At which strain along [100] under uniaxial stress does the mean nearest-neighbour distance of Al2SbAs (C222) come to 2.513 Å, within 0.001 Å? We answered this with PBEsol calculations in VASP. Only -4.5, -3, -1.5 and 0 % are available as settings for the runs.

At 0 %, the result is 2.520 Å.

It is known that stretching a crystal usually moves its atoms apart. The result so far was too high, so the next setting was -1.5 %. This gave 2.516 Å.

The linear estimate is -2.6 %. The nearest setting we can use is -3 %. It gives 2.513 Å.

This is within the tolerance, and the search ends.

The following table gives every run, in the order in which it was carried out.

```
strain (%),mean nearest-neighbour distance (Å)
0,2.520
-1.5,2.516
-3,2.513
```